One at a time, 12 crystals of space group R-3m are calculated with LDA in Quantum ESPRESSO 7.5 until one gives a maximum atomic spin moment of 2.36 μB within 0.10 μB. The structures used here come from relaxations with PBE.

As a starting point, the table below gives the density of states near the Fermi level of each candidate from earlier calculations.

<table>
<tr><th>candidate</th><th>DOS within 0.2 eV of the Fermi level (states/eV per atom)</th></tr>
<tr><td>Co2RhIr</td><td>1.488</td></tr>
<tr><td>Ti4CrC5</td><td>0.311</td></tr>
<tr><td>Nb2Co3Ag</td><td>1.925</td></tr>
<tr><td>MnCuS2</td><td>0.378</td></tr>
<tr><td>Nb2Ni3Ag</td><td>1.636</td></tr>
<tr><td>MnCuSe2</td><td>0.304</td></tr>
<tr><td>Co2PtRh</td><td>1.274</td></tr>
<tr><td>CrMoC2</td><td>0.717</td></tr>
<tr><td>FeCo</td><td>1.181</td></tr>
<tr><td>FePd</td><td>0.940</td></tr>
<tr><td>Co2Cu3O5</td><td>1.281</td></tr>
<tr><td>FeNi</td><td>0.927</td></tr>
</table>

Among crystals of space group R-3m, a higher density of states near the Fermi level has mostly gone with a smaller maximum atomic spin moment in earlier results. The choice of candidates follows this trend.

First in line is Nb2Co3Ag, with a maximum atomic spin moment of 1.09 μB. Next is Co2PtRh, whose density of states near the Fermi level of 1.274 states/eV per atom is lower. Its result is 1.95 μB. From a straight line through the two latest points, the target lies near a density of states near the Fermi level of 0.964 states/eV per atom. We calculate FePd, at 0.940 states/eV per atom, and obtain 2.93 μB. Following a straight line through the last two results points to a density of states near the Fermi level of roughly 1.134 states/eV per atom. The nearest candidate, FeCo with 1.181 states/eV per atom, gives 2.49 μB. Combining the completed calculations with the search criterion places the density of states near the Fermi level of the sought crystal between 1.181 states/eV per atom and 1.274 states/eV per atom. None of the untested candidates lies within this window. Among the crystals computed so far, FeCo came closest, with 2.49 μB.